### Finding a given volume per atom within crystals that contain niobium

This search looks for a volume per atom of 14.65 Å³, within 0.50 Å³, among 13 crystals that contain niobium, calculating one candidate at a time with rVV10 in the unnamed plane-wave code. The candidates and their known mean atomic masses:

```json
[
  {"candidate": "NbSnSe2S2", "structure": "P-3m1", "mean atomic mass (u)": 72},
  {"candidate": "NbWTe2SeS", "structure": "P3m1", "mean atomic mass (u)": 107},
  {"candidate": "Nb4Te5S3", "structure": "Cm", "mean atomic mass (u)": 92},
  {"candidate": "NbSiC2", "structure": "P6_3mc", "mean atomic mass (u)": 36},
  {"candidate": "NbSnS4", "structure": "P-6m2", "mean atomic mass (u)": 57},
  {"candidate": "NbSi4Ge2C3", "structure": "P3m1", "mean atomic mass (u)": 39},
  {"candidate": "NbFeTe2Se2", "structure": "P-6m2", "mean atomic mass (u)": 94},
  {"candidate": "NbWTe4", "structure": "Cm", "mean atomic mass (u)": 131},
  {"candidate": "NbSe2", "structure": "R3m", "mean atomic mass (u)": 84},
  {"candidate": "NbSnTeSe3", "structure": "P3m1", "mean atomic mass (u)": 96},
  {"candidate": "Nb2W2Te4Se3S", "structure": "P3m1", "mean atomic mass (u)": 111},
  {"candidate": "Nb3MoS8", "structure": "Imm2", "mean atomic mass (u)": 53},
  {"candidate": "Nb2S5", "structure": "Pmmn", "mean atomic mass (u)": 49}
]
```

For crystals that contain niobium, earlier results show mean atomic mass and volume per atom mostly rising together. A higher mean atomic mass therefore points to a larger volume per atom.

The first candidate is NbWTe2SeS, with a volume per atom of 23.96 Å³.

Since the result lies above the target, Nb2S5 comes next, with a lower mean atomic mass of 49 u. Its value is 28.18 Å³.

For Nb2S5, the result moved away from the target. The mean atomic mass is only a rough guide, and another candidate comes next. Since the result lies above the target, NbSiC2 comes next, with a lower mean atomic mass of 36 u. Its value is 12.65 Å³.

By a linear estimate from the last two results, the target lies near a mean atomic mass of 38 u. The closest candidate left is NbSi4Ge2C3 (39 u), which yields 14.68 Å³.

This is the crystal the search was looking for.